## Finding the right strain along [001] under uniaxial stress for a chosen band gap in GaAlAs2 (P-4m2)

We look for the strain along [001] under uniaxial stress that gives GaAlAs2 (P-4m2) a band gap of 0.965 eV, within 0.009 eV. Each run is a PBE+D3(BJ) calculation in CP2K. Runs were possible at a fixed set of settings only. These were -1, 0, +1 and +2 %.

The first run is at 0 %. It gives 1.028 eV. The result is above the target. We need a second point to learn the direction. At -1 %, we get 1.044 eV.

The value moved away from the target. The next run is at +1 %, in the other direction. The result is 0.990 eV. Draw a straight line through the last two points. It reaches the target near +1.9 %. At +2 %, the nearest option, the result is 0.945 eV. No setting hits the target. +1 % and +2 % sit next to each other, and their results bracket 0.965 eV. Both miss by more than the tolerance allows. +2 % comes closest, at 0.945 eV. Drawing a straight line between them puts the target near +1.6 %.